The biaxial strain in the (0001) plane is sought at which the density of CdGe2I6 (P-3m1) reaches 4.85 g/cm³, within 0.01 g/cm³. This is answered by calculations with rev-vdW-DF2 in CP2K 2026.2. No settings other than 0, +1, +2 and +3 % can be used for the runs.

First, +1 % is tried. It gives 4.97 g/cm³.

The present value is too high. The side to search is set by a known relation: stretching a crystal usually lowers its density. Accordingly +2 % is used. It yields 4.91 g/cm³.

A straight line through the last two results points to about +3.0 %. The closest available setting, +3 %, gives 4.85 g/cm³.

The result is close enough to 4.85 g/cm³, and the search is complete.